Search for a given effective electron mass among crystals that contain aluminium

Calculations with r2SCAN in VASP, done one candidate at a time, are used to find which of 9 crystals that contain aluminium has an effective electron mass of 0.45 mₑ within 0.02 mₑ. The crystal structures had been relaxed with PBE before these calculations.

Each candidate's band gap, taken from earlier calculations, is shown in the following table.

```
candidate	band gap (eV)
AlInBAs2P (C222_1)	0.766
AlGaSe3 (R32)	0.345
Al2O3 (R-3c)	6.758
HfAl2PbO6 (R32)	2.750
Al4SbAsP2 (Pmm2)	0.857
LuAlGaInO6 (Cm)	2.790
AlInCu2O4 (Pnnm)	1.294
AlInB2N4 (P3m1)	0.927
Na2AlInSi4O12 (C2)	4.925
```

In earlier results for crystals that contain aluminium, crystals whose band gap is larger mostly had a larger effective electron mass. The search follows this rule within the family. The search opens with HfAl2PbO6, whose effective electron mass comes out as 0.92 mₑ. Too high a value calls for a smaller band gap. The candidate AlGaSe3, with 0.345 eV, is calculated next and gives 0.05 mₑ. A straight line through the last two results puts the target at a band gap of about 1.451 eV. Of the remaining candidates, AlInCu2O4 comes nearest (1.294 eV) and gives 0.55 mₑ. The last two points, taken on a straight line, suggest a band gap of about 1.104 eV. The best remaining match is AlInB2N4, with 0.927 eV, and its result is 0.43 mₑ. With this result, the crystal sought has been found, and the search stops after four runs.